### Determination of the biaxial strain in the (110) plane required for a given strain normal to the plane of HfC (rock salt)

We determine the biaxial strain in the (110) plane for which the strain normal to the plane of HfC (rock salt) comes to -1.50 %, within 0.20 %, by a sequence of calculations with PBE in GPAW. At settings other than -3, -1.5, +1.5 and +3 %, no runs could be done.

The search begins at -3 %, where the result is 1.62 %. The current result is too high, and a crystal that is stretched in a plane usually gets thinner across it. This fixes the side on which the next setting is chosen. At -1.5 % the calculation gives 0.79 %. By a linear estimate based on the last two runs, the target lies at about +2.6 %. The next run is therefore at +3 %, with the result -1.43 %. The deviation from the target is now within the tolerance, and the search is concluded.

Each of the runs discussed above appears in the table below, in order of execution.

| strain (%) | normal strain (%) |
|---|---|
| -3 | 1.62 |
| -1.5 | 0.79 |
| 3 | -1.43 |